Target: a band gap of 2.7 eV ± 0.1 eV, sought among 10 crystals of four elements. Each candidate is a separate PBE calculation in SIESTA 5.4.2.

The candidates and their mean nearest-neighbour distances, as obtained in earlier calculations, are as follows:

| candidate | mean nearest-neighbour distance (Å) |
|---|---|
| AlGa4As4N (R3m) | 2.342 |
| ZrGe2SnO6 (P4/mmm) | 2.220 |
| YSc5InN7 (Cm) | 2.250 |
| ZrHf2TiN4 (Cmmm) | 2.227 |
| ZrHfTi2O8 (I-4m2) | 1.864 |
| GaIn5As4P2 (Cm) | 2.588 |
| Mg3AlGaO6 (R3m) | 1.971 |
| CdCu2SiSe4 (Pmn2_1) | 2.405 |
| TaMo2C2N (P-3m1) | 2.177 |
| Al3CoNiRu (P4mm) | 2.520 |

Earlier results for crystals of four elements show that those with a larger mean nearest-neighbour distance mostly have a smaller band gap, and this guided the choice of candidates.

ZrHf2TiN4 is calculated first and gives 0.0 eV. To bring the value up, a candidate with a smaller mean nearest-neighbour distance is needed. ZrHfTi2O8, whose mean nearest-neighbour distance is 1.864 Å, gives 3.4 eV. Draw a straight line through the last two results. It reaches the target near a mean nearest-neighbour distance of 1.939 Å. The closest remaining candidate is Mg3AlGaO6 (1.971 Å), and it gives 2.7 eV. That matches 2.7 eV closely enough, so the search stops after three runs.